Tuning the minimum direct gap of Bi2Te2S (single layer) by biaxial strain in its plane

We run Quantum ESPRESSO 7.5 with PBE at several values of the biaxial strain in its plane until the minimum direct gap of Bi2Te2S (single layer) lies within 0.010 eV of 1.104 eV. We restrict the calculations to the settings 0, +1, +2 and +4 %, since the setup admits no others.

Starting at 0 %, we find 1.216 eV. The value from the first run is too high. That run used an extreme setting, so the search moves to the one side left open and tries +2 %. The result is 1.097 eV. This lies within the tolerance, and the search ends after two runs. The runs bracket 1.104 eV, and interpolation places it at approximately +1.88 %.